The task is to find, among 12 films that contain silicon, one with a work function of 3.04 eV within 0.04 eV. Each candidate is calculated in turn with r2SCAN in VASP. Earlier calculations give the following values of mean nearest-neighbour distance for the candidates.

| candidate | crystal structure | film | mean nearest-neighbour distance (Å) |
|---|---|---|---|
| TaSiAs(100) | P4/nmm | 7.0 Å | 2.56 |
| HfNi2Si2(100) | I4/mmm | 5.6 Å | 2.32 |
| HfPdSi(001) | Pnma | 15.0 Å | 2.56 |
| ZrTiPt2Si2(100) | Pmn2_1 | 7.7 Å | 2.49 |
| BaSi2(10-11) | P6/mmm | 14.5 Å | 2.70 |
| NiRu2Si2Ge(110) | P4/mmm | 4.2 Å | 2.43 |
| NiPtSiGe(010) | P2_1/m | 7.1 Å | 2.31 |
| Ti2Ni2SiGe(010) | P2_1/m | 5.5 Å | 2.38 |
| NiPdSiGe(010) | Pmc2_1 | 5.9 Å | 2.34 |
| WMoSi3Ge(010) | Amm2 | 6.8 Å | 2.54 |
| CoNiSi4(11-20) | R-3m | 3.8 Å | 2.28 |
| Pt2Si(10-10) | P-62m | 5.6 Å | 2.37 |

For films that contain silicon, earlier results suggest that a larger mean nearest-neighbour distance mostly comes with a smaller work function. The candidates are picked with this in mind.

The first candidate is CoNiSi4(11-20), with a work function of 4.71 eV. Too high. Next is BaSi2(10-11), chosen for its larger mean nearest-neighbour distance of 2.70 Å, and it gives 3.06 eV. Match found. The search is complete after two runs.